Finding a given formation energy within crystals of space group Pmm2

This search looks for a formation energy of -0.1288 eV/atom, within 0.0200 eV/atom, among 11 crystals of space group Pmm2, calculating one candidate at a time with LDA in VASP. Each candidate's mean atomic mass is known in advance and listed below.

<table>
<tr><th>candidate</th><th>mean atomic mass (u)</th></tr>
<tr><td>Al6Sb2As3P</td><td>55.10</td></tr>
<tr><td>InB3PN3</td><td>27.53</td></tr>
<tr><td>Ru2AsS</td><td>77.28</td></tr>
<tr><td>MnFe2Ni5Pt4</td><td>103.37</td></tr>
<tr><td>MgZn2CdO4</td><td>41.43</td></tr>
<tr><td>ZrNbSiGe</td><td>71.21</td></tr>
<tr><td>Ga6Sb2As3P</td><td>76.47</td></tr>
<tr><td>In6Sb2As3P</td><td>99.02</td></tr>
<tr><td>ZrTiMo2Si4</td><td>55.42</td></tr>
<tr><td>Lu2ScNb</td><td>121.95</td></tr>
<tr><td>Nb3AlNiMo3</td><td>81.53</td></tr>
</table>

In earlier results for crystals of space group Pmm2, those with a higher mean atomic mass mostly have a higher formation energy. The choice of candidate follows this trend. The first run, on ZrTiMo2Si4, yields -0.4024 eV/atom. This is too low, so the next candidate has a higher mean atomic mass: ZrNbSiGe, at 71.21 u. It gives -0.4961 eV/atom. The result for ZrNbSiGe moved away from the target, against the rule of thumb, so the mean atomic mass is not all that counts. The search goes on. Since the result lies below the target, In6Sb2As3P comes next, with a higher mean atomic mass of 99.02 u. Its value is -0.1378 eV/atom. That matches the target of -0.1288 eV/atom, so this is the crystal sought. The search ends after three runs.